## Screening of crystals of two elements for a target volume per atom

To identify a crystal with a volume per atom of 12.5 Å³ (tolerance 0.2 Å³) among 9 crystals of two elements, LDA calculations were run in GPAW for one candidate at a time.

The search was guided by the known mean atomic mass of each candidate, given in the table below.

| candidate | structure | mean atomic mass (u) |
|---|---|---|
| TaN | wurtzite | 97.48 |
| Rh2Sb | antifluorite | 109.19 |
| FeRh | CsCl type | 79.38 |
| NiO2 | CdI2 type | 30.23 |
| RuAs2 | Pnnm | 83.64 |
| MnSi2 | I4/mcm | 37.04 |
| AlIr | R-3m | 109.60 |
| SrTl | CsCl type | 146.00 |
| Al2Ni | Immm | 37.55 |

Earlier results for crystals of two elements showed that those with a higher mean atomic mass mostly had a larger volume per atom. This guided the choice of candidates. A first calculation for Rh2Sb yielded a volume per atom of 17.3 Å³. As the last result was too high, the search moved to a lower mean atomic mass and took FeRh (79.38 u), giving 12.6 Å³. This crystal was therefore the one sought, and the search ended.